# Finding the thickness of a film with (100) faces that brings NbAl5Ni2 (I4/mmm) to a chosen mean nearest-neighbour distance

To find where the mean nearest-neighbour distance of NbAl5Ni2 (I4/mmm) comes to 2.4668 Å, within 0.0005 Å, we vary the thickness of a film with (100) faces and calculate each setting with r2SCAN in the unnamed plane-wave code. Only the settings 3.9, 5.9, 7.9 and 9.8 Å are available for calculation.

A first calculation at 3.9 Å yields 2.4264 Å. The search starts at an extreme setting, and the value there is too low. That leaves only one direction to go. Setting 5.9 Å comes next and yields 2.4656 Å. Still short of the target, we push on to 9.8 Å, which returns 2.4719 Å. Since the runs at 5.9 Å and 9.8 Å bracket the target, the next one goes to 7.9 Å, which yields 2.4669 Å. At 7.9 Å, the result of 2.4669 Å lies within the tolerance, and the search ends after four runs.